### Finding a crystal with a set band gap among crystals that contain zirconium

Which of 14 crystals that contain zirconium has a band gap of 2.490 eV, within 0.100 eV? Candidates are calculated one at a time, using r2SCAN in Quantum ESPRESSO. The structures were relaxed beforehand with PBEsol.

The mean atomic mass of all candidates is already at hand:

| candidate | mean atomic mass (u) |
|---|---|
| ZrSi (P6_3/mmc) | 59.65 |
| BaNaZrNbO6 (F-43m) | 44.04 |
| Ba2ZrTiS6 (P-3m1) | 60.61 |
| ZrO2 (P4_2/mnm) | 41.07 |
| ZrTaC2 (P-3m1) | 74.05 |
| ZrTaC2 (P3m1) | 74.05 |
| Zr3Hf2Ti3N8 (P2/m) | 55.39 |
| ZrS2 (P2_1/c) | 51.78 |
| Zr3TiO8 (Pmm2) | 37.46 |
| Zr3N4 (Fd-3m) | 47.10 |
| ZrTiO4 (Pc) | 33.85 |
| ZrHf (WC type) | 134.86 |
| ZrHfTi2O8 (P2) | 41.12 |
| Sr2ZrTiO6 (P4/mbm) | 41.03 |

For crystals that contain zirconium, mean atomic mass and band gap tend to move in opposite directions. Earlier results show a higher mean atomic mass mostly paired with a smaller band gap. This steers the choice.

Candidate one is ZrS2. Result: 0.893 eV.

The value lies below the target. A candidate with a lower mean atomic mass is needed. ZrTiO4, at 33.85 u, gives 3.449 eV.

A straight line through the last two results points to a mean atomic mass of roughly 40.58 u. Among those left, Sr2ZrTiO6 is nearest with 41.03 u. Its result is 2.557 eV.

This is the crystal sought. The search ends.